## On the biaxial strain in the (001) plane required for a chosen in-plane stress in ZrNbMo2N4 (P2/m)

For ZrNbMo2N4 (P2/m), the in-plane stress is to be brought to −9.4 GPa, within 0.9 GPa, by varying the biaxial strain in the (001) plane. Calculations with r2SCAN in the unnamed plane-wave code supply the values. Runs can be performed at -1.5, -0.75, +0.75 and +1.5 % and at no other settings.

Starting at +1.5 %, the calculation returns 8.4 GPa.

So far the result is too high. It is known that more stretching needs more tensile stress. The search therefore moves to −0.75 %, which gives −4.8 GPa.

By a linear estimate from the two most recent runs, the target lies at about −1.53 %. At −1.5 %, the nearest available setting, the result is −9.9 GPa.

At −1.5 %, with −9.9 GPa, the target of −9.4 GPa is met after three runs.